Screening of films that contain strontium by ionisation energy

This entry records a search among 14 films that contain strontium for one with an ionisation energy of 4.2 eV, to within 0.2 eV. Candidates are calculated one after another using PBEsol in VASP 6.6.1. The candidates and their band gap, as obtained in earlier calculations, are as follows.

```
candidate         crystal structure                     film  band gap (eV)
Sr2Li2TeC(100)               Pmn2_1                    8.2 Å            0.3
SrSe(110)                 rock salt                   19.7 Å            1.7
SrCaCd4Sb4(010)                C2/m                    4.7 Å            1.3
Sr2Zn2AsPF2(100)                  –    8 Å, P at the surface            1.2
SrAs2O6(11-20)                P-31m                    9.8 Å            2.7
SrCd2SbAs(11-20)                  –   9 Å, As at the surface            0.5
BaSrO2(11-20)                 P-6m2                    3.6 Å            1.0
SrBi2O6(11-20)                P-31m                   11.2 Å            0.8
Sr2PH(11-20)                   P3m1                    6.6 Å            1.0
SrS(110)                  rock salt                   16.9 Å            1.9
Sr3GaN3(0001)                P6_3/m                   13.4 Å            0.6
Ba2SrS3(100)                      –  11 Å, Ba at the surface            1.7
SrSb2O6(10-11)                P-31m                    7.0 Å            2.2
SrCaSi(001)                    Pnma                   18.0 Å            0.3
```

For films that contain strontium, previous results indicate that the ionisation energy is mostly higher when the band gap is larger. This is used to order the candidates. First, BaSrO2(11-20) was calculated, giving 2.0 eV. Too low. Following the rule of thumb, SrS(110) was chosen next for its larger band gap of 1.9 eV, and it gave 4.1 eV. The result matches the target of 4.2 eV, so this is the crystal that was looked for. The search took two runs.